The mean nearest-neighbour distance of CdPb4Te5 (C2/m) as we varied the pressure

What we set out to find was the pressure that brought the mean nearest-neighbour distance of CdPb4Te5 (C2/m) to 3.081 Å within 0.005 Å, using r2SCAN calculations in VASP. Only the settings 0, 1.5, 3, 4.5 and 6 GPa are admissible for the calculations.

To begin with we ran at 0 GPa, and the result was 3.168 Å. Since pressure usually brings the atoms closer together, and our value was too high, we went to 3 GPa next. It came out at 3.109 Å. The linear estimate from the last two runs put the target at about 4.4 GPa, so we went to 4.5 GPa, the nearest available setting. That gave 3.084 Å. With 3.084 Å at 4.5 GPa, the target was met. That took three runs in total.

All of the runs from above are collected in the table below, first to last.

| pressure (GPa) | mean nearest-neighbour distance (Å) |
|---|---|
| 0 | 3.168 |
| 3 | 3.109 |
| 4.5 | 3.084 |